Strain along [001] under uniaxial stress and the phonon-limited hole mobility at 300 K along the stress of Ca3SbN (Pm-3m)

The aim is to find the strain along [001] under uniaxial stress at which the phonon-limited hole mobility at 300 K along the stress of Ca3SbN (Pm-3m) reaches 212 cm²/(V s), within 5 cm²/(V s). This is determined by calculations with PBEsol in Quantum ESPRESSO. The mobility also draws on other calculations: HSE06 bands from VASP, and GGA electron–phonon couplings from Quantum ESPRESSO. Calculations can be carried out only at the following settings: 0, +1.2, +2.4 and +3.6 %.

The initial run is made at 0 % and gives 273 cm²/(V s). At the limit of the range the value obtained was higher than required. The search therefore moves inward to +1.2 %, for which the calculation gives 215 cm²/(V s). As this is within the tolerance of the target value, no further runs were made. The search required two runs.